## Finding the share of P replaced by Si that gives Nb3AsP2 (C2) the wanted lattice parameter c

Here the target is a lattice parameter c of 7.617 Å for Nb3AsP2 (C2), within 0.004 Å, and the quantity we vary is the share of P replaced by Si. Calculations are done with SevenNet-l3i5 in SevenNet 0.13.0. Keep in mind that calculations are available only at 0, 8.33, 12.5 and 25 %, so the answer has to be one of these settings.

Starting at 0 %, we find 7.591 Å.

A value that is too low at an extreme setting leaves only one direction open. Accordingly, 8.33 % was examined next, and it gave 7.615 Å. The target is met within the tolerance, and the search is complete.